Calculations with SevenNet-l3i5 (SevenNet) were run on one candidate after the other to find which of 13 crystals of space group Pmmm has a shear modulus of 108.52 GPa, with a tolerance of 3.00 GPa.

The mean nearest-neighbour distance of each candidate, known from earlier calculations, is listed in the following table.

| candidate | mean nearest-neighbour distance (Å) |
|---|---|
| Cd3Ni3Au2 | 2.77 |
| MnFeNiPd | 2.60 |
| ZrSiGe2O8 | 1.90 |
| MnCoNiPt | 2.59 |
| GaCuAgPt | 2.66 |
| MnFe2Ni5Pt4 | 2.58 |
| ZrTi2WO8 | 2.02 |
| AlCuAgPt | 2.64 |
| BaSrHfTiO6 | 2.18 |
| ZrSi2PbO8 | 1.90 |
| MnFeCo2Ni2Pd2 | 2.56 |
| InCuAgPt | 2.81 |
| FeCoPd2 | 2.61 |

Among crystals of space group Pmmm, a larger mean nearest-neighbour distance has mostly gone with a lower shear modulus in earlier results, and the choice of candidates follows this trend.

Calculation starts with InCuAgPt, which gives 27.14 GPa. Since the value falls short, a candidate with a smaller mean nearest-neighbour distance comes next. That is ZrSiGe2O8 (1.90 Å), which gives 107.80 GPa. This matches 108.52 GPa within the tolerance, and the search ends with this crystal.